Here I determine, with rigid-ion Morse calculations in LAMMPS, the strain along [010] under uniaxial stress at which TiSi2O6 (C2) has a density of 2.537 g/cm³ within 0.005 g/cm³. The available settings are -2, -1, 0, +1 and +2 %, and I have no runs between them.

I start at -1 %, which gives 2.594 g/cm³. The value so far is too high. Since stretching a crystal usually lowers its density, I moved to +1 %, which gave 2.547 g/cm³. The direction was right, the step too small. At +2 %, further on, I get 2.523 g/cm³. Between +1 % and +2 % there is no further setting to try, and the target of 2.537 g/cm³ lies between their results. Neither result is within the tolerance, so I report the closer one, +1 %, with 2.547 g/cm³. Linear interpolation suggests the target would be reached at about +1.4 %.